This search goes through 10 crystals of space group Pm that contain phosphorus one at a time, calculating the bulk modulus with PET-OMat-S in UPET 0.3.1, until one reaches 59 GPa within 2 GPa.

The table gives the formation energy of each candidate, taken from earlier calculations.

```
candidate,formation energy (eV/atom)
Ta2WMoP4,-0.62
Al2Ga4P3N3,-0.45
Ga5As2P2N,-0.25
FeCoSb2PS,-0.26
Al4AsP3,-0.59
Sc3B5As7P,-0.20
In3AsP2,-0.23
Al5GaSb2As3P,-0.34
Ga4SbAs2P,-0.27
Y3Sc3FeSbP,-0.64
```

Going by earlier results for crystals of space group Pm that contain phosphorus, candidates with a higher formation energy should mostly have a lower bulk modulus, so the choice is made on that basis.

For Y3Sc3FeSbP, the first candidate, the bulk modulus is 65 GPa.

That is too high, so next is a crystal with a higher formation energy: Ta2WMoP4, at -0.62 eV/atom. It gives 176 GPa.

The rule of thumb fails for Ta2WMoP4, whose result moved away from the target. Clearly the formation energy is not the whole story, and the search continues. Since the value is too high, the next candidate should have a higher formation energy. We chose Sc3B5As7P, with -0.20 eV/atom, and found 53 GPa.

The last two results, taken on a straight line, point to a formation energy near -0.22 eV/atom. Next is In3AsP2, closest at -0.23 eV/atom. It gives 54 GPa.

A straight line through the last two results puts the target at a formation energy of about -0.38 eV/atom. Of those left, Al5GaSb2As3P comes nearest (-0.34 eV/atom), and it gives 60 GPa.

This meets the target of 59 GPa, so it is the crystal in question.